Entropy at 298 K of TiB2 (P6/mmm) as a function of share of Ti replaced by Hf

For TiB2 (P6/mmm), the share of Ti replaced by Hf is sought at which the entropy at 298 K equals 15.41 J/(K·mol of atoms) to within 0.30 J/(K·mol of atoms). The runs are done with PET-OMAD-S in UPET 0.3.1. Runs are available only at 0, 33.3, 66.7 and 100 %.

Starting at 33.3 % gives a value of 11.40 J/(K·mol of atoms).

The first value falls short of the target. A run at 100 % is needed to show the direction and yields 15.22 J/(K·mol of atoms). This meets the target of 15.41 J/(K·mol of atoms) within the tolerance, and the search stops after two runs.